**Which of the crystals of four elements reaches the wanted shear modulus**

Which of 9 crystals of four elements has a shear modulus of 26.69 GPa, within 3.00 GPa? The shear modulus is calculated with PET-OMat-S in UPET 0.3.1, one candidate at a time. For each candidate, the mean nearest-neighbour distance is already known from previous calculations. The table lists these values.

```
candidate           mean nearest-neighbour distance (Å)
In4SbAsP2 (R3m)                                  2.6330
TiTaNb4N6 (P3m1)                                 2.1816
La2FeRuSi2 (P-4m2)                               2.6136
Al2Ga3Sb2As3 (R3m)                               2.5286
Y3Sc2InN6 (P3m1)                                 2.3616
NiPd3Pt2Si3 (Pm)                                 2.4183
Mg2AlCuTe4 (I-42m)                               2.6834
Li4Zn4As3P (P-43m)                               2.5370
Al2Ga2Se3S3 (P1)                                 2.3176
```

Earlier results for crystals of four elements show that those with a larger mean nearest-neighbour distance mostly have a lower shear modulus. This guides the choice of the next candidate. The first calculation, for Al2Ga3Sb2As3, gives 32.41 GPa. That is too high, so the next candidate has a larger mean nearest-neighbour distance: La2FeRuSi2, with 2.6136 Å. It gives 34.06 GPa. The result for La2FeRuSi2 moved away from the target, against the rule of thumb. So the mean nearest-neighbour distance is not all that counts. The search goes on. Since the value is too high, In4SbAsP2 is chosen next for its larger mean nearest-neighbour distance, 2.6330 Å. It gives 24.79 GPa. This crystal meets the target, which ends the search after three runs.